We searched 10 crystals that contain fluorine for a minimum direct gap of 13.7 eV (tolerance 0.2 eV), calculating one candidate after another with G0W0@LDA in ABINIT. All structures were relaxed with PBE before these calculations. Known values of the mean atomic mass for the candidates are as follows.

| candidate | mean atomic mass (u) |
|---|---|
| LiF (rock salt) | 13.0 |
| NaMgF3 (cubic perovskite) | 20.9 |
| MgF2 (rutile) | 20.8 |
| YHF2 (P4/mmm) | 32.0 |
| LiCdF3 (cubic perovskite) | 35.3 |
| CsF (rock salt) | 76.0 |
| CaF2 (fluorite) | 26.0 |
| CsMgF3 (cubic perovskite) | 42.8 |
| ScHF2 (P4/mmm) | 21.0 |
| CdF2 (fluorite) | 50.1 |

Earlier results for crystals that contain fluorine suggest that the minimum direct gap is mostly smaller where the mean atomic mass is higher, and the search uses this as a guide.

For NaMgF3, the first candidate, the minimum direct gap is 11.0 eV. Since the value falls short, we chose LiF, with a lower mean atomic mass of 13.0 u, and obtained 13.6 eV. This crystal matches the target of 13.7 eV, and the search stops.